Using PBE in GPAW, we calculate the minimum direct gap of 8 crystals of space group R3c one at a time until one reaches 2.22 eV, within 0.20 eV.

We begin from the formation energies obtained in earlier calculations, shown for each candidate in the table that follows.

| candidate | formation energy (eV/atom) |
|---|---|
| ZrFeO3 | -2.3403 |
| ZnSiS3 | -0.3977 |
| ScAlO3 | -3.1999 |
| AlInS3 | -0.7617 |
| MgHfO3 | -3.1340 |
| HfMnO3 | -2.5530 |
| CrFeO3 | -1.5994 |
| LiNbO3 | -2.5949 |

Among crystals of space group R3c, a higher formation energy has mostly gone together with a smaller minimum direct gap in earlier results. This trend, which we apply only within crystals of space group R3c, guides our choice.

The first candidate is CrFeO3, whose minimum direct gap comes out at 0.61 eV.

The value is too low. A lower formation energy should help, so we take HfMnO3, whose formation energy is -2.5530 eV/atom, and obtain 2.17 eV.

This crystal satisfies the target of 2.22 eV, which ends the search.